The question was at which biaxial strain in the (100) plane the minimum direct gap of Si9Ge3N16 (P1) reaches 4.260 eV, within 0.010 eV. I answered it with GFN1-xTB calculations in tblite 0.8.0. For the setting itself, the options are limited to -1.5, -1, -0.5 and 0 %.

Starting at -0.5 %, the calculation gave 4.087 eV. Since the value was too low and a single run gives no direction, I tried -1 % next and got 4.185 eV.

From a linear estimate through the last two runs, the target should be at about -1.38 %. At -1.5 %, the nearest available setting, the result was 4.259 eV. Since that falls inside the tolerance, no further runs were needed. In total it took three runs.